**Which of the crystals of space group P-3m1 comes closest to the wanted volume per atom**

Candidates from a set of 12 crystals of space group P-3m1 are calculated in turn, with PBE in VASP 6.6.1, until one has a volume per atom within 0.600 Å³ of 24.373 Å³. Known values of mean atomic mass for the candidates are listed below.

| candidate | mean atomic mass (u) |
|---|---|
| Ga3Pt2 | 119.9 |
| MgZn2O3 | 33.8 |
| VMoN2 | 43.7 |
| ScAg3Bi2Se6 | 105.0 |
| NbRu2N3 | 56.2 |
| Ba2SrZr3O9 | 52.0 |
| CoNi7Si4 | 48.5 |
| Ti3Nb3Al2C4 | 43.7 |
| Ca3Zn2Ni2Si4 | 43.7 |
| W5Te8 | 149.2 |
| Co2NiPt3 | 127.0 |
| Cs3Sb2Cl9 | 68.7 |

Earlier results for crystals of space group P-3m1 show that those with a higher mean atomic mass mostly have a larger volume per atom. This guides the choice.

The first candidate is Ti3Nb3Al2C4. Its volume per atom comes out as 13.167 Å³. The value lies below the target. Next comes ScAg3Bi2Se6, which has a higher mean atomic mass, namely 105.0 u, and gives 24.257 Å³. This crystal is the one sought, and the search ends.